We looked for the biaxial strain in the (0001) plane at which the strain normal to the plane of Mn2TeSe (P-6m2) comes to 1.22 %, give or take 0.20 %. All runs were done with PET-OMat-S in UPET. We only have calculations at -2.4, -1.2, +1.2 and +2.4 %, so those are the settings to choose from.

The search begins at +1.2 %, with a result of -0.84 %. So far the result is too low. We know that a crystal that is stretched in a plane usually gets thinner across it, so the search moves to -2.4 %. That run gives 1.26 %. That counts as a match for the target, and the search ends here after two runs. Between the runs, an interpolated estimate for exactly 1.22 % is about -2.33 %.